To establish the share of Na replaced by Li at which the density of NaH (rock salt) equaled 1.433 g/cm³ to within 0.030 g/cm³, a series of PBEsol calculations was run in VASP 6.6.1. Only the settings 0, 25, 50, 75 and 100 % were available for the calculations.

We started at 50 % and obtained 1.195 g/cm³. As the value lay below the target and its dependence on the setting was not yet known, a second point at 75 % was calculated. It gave 1.036 g/cm³. Since the last change led away from the target, we reversed the direction to 25 % and obtained 1.331 g/cm³. A linear estimate based on the last two runs gave about 8 %, and the next calculation was made at the nearest setting, 0 %. It gave 1.449 g/cm³. The target of 1.433 g/cm³ was thus met within the tolerance, and no further runs were made.

The runs were performed in the sequence given in the following table.

| share replaced (%) | density (g/cm³) |
|---|---|
| 50 | 1.195 |
| 75 | 1.036 |
| 25 | 1.331 |
| 0 | 1.449 |